This search looked for the biaxial strain in the (001) plane at which Al2GaAs3 (I-4m2) had a volume per atom of 22.26 Å³, within 0.04 Å³. All runs used GFN1-xTB in tblite. Runs could be carried out only at -2, -1, 0, +1 and +2 %.

We started at +1 %, which gave 22.61 Å³. The next setting followed from physics: stretching a crystal usually gives it more volume. As the value was too high, we ran -1 %, which gave 22.25 Å³. This met the requirement, and no further runs were made. Interpolating between the runs, exactly 22.26 Å³ would have been reached at about -0.94 %.